Using VASP with PBEsol, we calculate the mean nearest-neighbour distance of 15 crystals of three elements, one at a time, until one reaches 2.4298 Å within 0.0400 Å. The table below gives the known mean atomic mass of every candidate.

\begin{tabular}{lrr}
\hline
candidate & structure & mean atomic mass (u) \\
\hline
Al5PtW2 & P4/mmm & 87 \\
Na2BeO2 & I4/mmm & 17 \\
InAg4Bi & R3 & 126 \\
Fe3Co4Pd & Pm & 64 \\
CoNiPt2 & P4/mmm & 127 \\
Ni2BiBr & P-4m2 & 102 \\
Ga2CdS4 & I-4 & 54 \\
Sc2CuS4 & I4/mmm & 40 \\
La2Hf2O7 & Fd-3m & 68 \\
Si3PbO8 & C2 & 35 \\
Al4Te3S & Pm-3m & 65 \\
RuBiO3 & R3m & 72 \\
FeCoPd & P-3m1 & 74 \\
NaAgS & Cmcm & 54 \\
HfWSi4 & Cmmm & 79 \\
\hline
\end{tabular}

Earlier results for crystals of three elements show that those with a higher mean atomic mass mostly have a larger mean nearest-neighbour distance, which guides our choice among them.

Al5PtW2 comes first, and its mean nearest-neighbour distance is 2.7130 Å. The value is above the target. The next candidate should have a lower mean atomic mass. Fe3Co4Pd has 64 u, and it gives 2.4042 Å. The search ends here, since this crystal is the one that matches 2.4298 Å.